The question here is at which pressure the lattice parameter a of GaAs (zinc blende) reaches 5.701 Å, within 0.008 Å. Calculations with PBE in VASP are used to answer it. Within this work, runs are possible at 0, 1.5, 3 and 6 GPa and at no other settings.

First, 0 GPa is tried, giving 5.747 Å. It is known that pressure usually shortens the lattice parameters. With the present value too high, the next run therefore uses 1.5 GPa, which yields 5.703 Å. With this value inside the tolerance, the search is complete after two runs.